To identify which of 11 crystals of space group R3m has a minimum direct gap of 0.270 eV, within 0.060 eV, candidates are calculated singly with LDA in FLEUR. The geometries used here had been relaxed with rev-vdW-DF2. Known values of mean atomic mass for all candidates are given below.

| candidate | mean atomic mass (u) |
|---|---|
| SrPbPI | 113 |
| MoS2 | 53 |
| ZnSnSeS | 74 |
| MoSe2 | 85 |
| MgPbS2 | 74 |
| BN | 12 |
| HgSnS2 | 96 |
| SnBiSbTe4 | 137 |
| HgPbS2 | 118 |
| AlGaO3 | 29 |
| MoTe2 | 117 |

As a guide, earlier data on crystals of space group R3m show that the minimum direct gap is mostly smaller for those whose mean atomic mass is higher. Candidate 1 is MoTe2, and the result is 1.101 eV. Since the value exceeds the target, a crystal with a higher mean atomic mass is chosen next. This is SnBiSbTe4, at 137 u, which gives 0.189 eV. The result is too low. The next candidate, HgPbS2, has a lower mean atomic mass (118 u) and gives 0.761 eV. Outcome of the screening: no match. Expected range of mean atomic mass, from the results and the search rule: 118 u to 137 u. Untried candidates in that range: none. Closest computed value: 0.189 eV, for SnBiSbTe4.